Finding the biaxial strain in the (001) plane at which TaSbO5 (Pm) has a desired minimum direct gap

This study addressed the biaxial strain in the (001) plane required for a minimum direct gap of 1.719 eV in TaSbO5 (Pm), within 0.040 eV. The minimum direct gap was calculated with PBE using GPAW. The calculations were carried out on structures relaxed with PBEsol. Only the settings -4.5, -3, -1.5 and 0 % were available for the calculations.

At -1.5 %, the initial run resulted in 2.138 eV. As the value lay above the target and its dependence on the setting was not yet known, a second point at -4.5 % was calculated. It gave 2.538 eV. Reversing the direction of the last step, a run at 0 % gave 1.719 eV. This met the target of 1.719 eV within the tolerance, completing the search after three runs.